This search goes through 12 films that contain magnesium to find one with a surface energy of 0.248 J/m² within 0.040 J/m². Candidates are calculated one by one using r2SCAN in VASP. From earlier calculations we already know the mean nearest-neighbour distance of every candidate. The values are collected here:

```
candidate,crystal structure,film,mean nearest-neighbour distance (Å)
MgO(110),zinc blende,21.2 Å,1.95
LiMgAs(110),half-Heusler,6.6 Å,2.60
LiMgPdSn(110),F-43m,6.8 Å,2.71
NaMgSb(001),P4/nmm,7.6 Å,3.07
MgZnSeS(11-20),P3m1,6.0 Å,2.37
Mg2Cu2SnSb(100),Pmn2_1,8.7 Å,2.61
MgZnCd3Te5(11-20),R3m,6.8 Å,2.73
Mg2PCl(11-20),P-6m2,13.4 Å,2.54
MgS(11-20),wurtzite,18.1 Å,2.42
Mg2Cd3Te5(11-20),R3m,9.2 Å,2.77
MgSiO3(0001),R-3,18.3 Å,1.81
MgPbSeS(11-20),P-6m2,7.9 Å,2.64
```

For films that contain magnesium, earlier results suggest that the mean nearest-neighbour distance and the surface energy move in opposite directions: a larger mean nearest-neighbour distance mostly means a lower surface energy. The choice of candidate follows this rule. We start with MgZnSeS(11-20), which gives 0.522 J/m². That is too high, so we move to a crystal with a larger mean nearest-neighbour distance: LiMgAs(110), at 2.60 Å. It gives 0.780 J/m². The result for LiMgAs(110) breaks the rule of thumb, a reminder that the mean nearest-neighbour distance is not the only factor. The search continues. Since the result is too high, the next candidate should have a larger mean nearest-neighbour distance. We take NaMgSb(001) (3.07 Å) and get 0.246 J/m². This is the crystal we were looking for, so the search stops here.